Sought is the pressure at which H5C9SClO (P-1) has a band gap of 3.16 eV (within 0.02 eV). Calculations with G0W0@HSE06 in VASP 6.6.1 are used for this. The calculations were done on structures that had previously been relaxed with HSE06+D3. Only the settings 0, 0.5, 1 and 2 GPa can be used for the runs.

At 0 GPa, a value of 3.34 eV is found in the first run. Too high a value was returned by the first run, made at an extreme setting. This left settings on a single side, of which 0.5 GPa was taken next. It gave 3.23 eV. The linear estimate from the last two runs is about 0.82 GPa. At 1 GPa, the closest setting available, 3.15 eV is obtained. Since the tolerance is satisfied, the search stops at this point, after three runs.